## SrLi2SiO4 (P3_121): minimum direct gap against pressure

We look for the pressure at which SrLi2SiO4 (P3_121) has a minimum direct gap of 7.3 eV. A deviation of up to 0.1 eV is accepted. Each run is an HSE06@PBE calculation with GPAW 26.7.0. We did not relax the structures again here. They had already been relaxed with PBEsol. Runs are only possible at 0, 5, 10 and 15 GPa.

Run 1 is at 0 GPa and gives 6.7 eV. The opening run used one end of the settings. Its value is below what we want. Only the settings on one side can help now. With 10 GPa, the result is 7.1 eV.

The last two runs suggest, by a straight line, a setting of about 15.0 GPa. The closest we can use is 15 GPa. It gives 7.3 eV. The result falls within the tolerance. The search is done, with three runs in total.